For SiO2 (P3_121), the biaxial strain in the (11-20) plane is varied until the minimum direct gap equals 5.85 eV within 0.02 eV. All runs use PBE in Quantum ESPRESSO 7.5. Only the settings 0, +1, +2 and +3 % can be used for runs.

At 0 %, the first result is 6.04 eV. An extreme setting was used first and produced a result above the target. Only one side of the range is left to search. +2 % gave 5.85 eV. The target of 5.85 eV is met within the tolerance. The search is complete after two runs.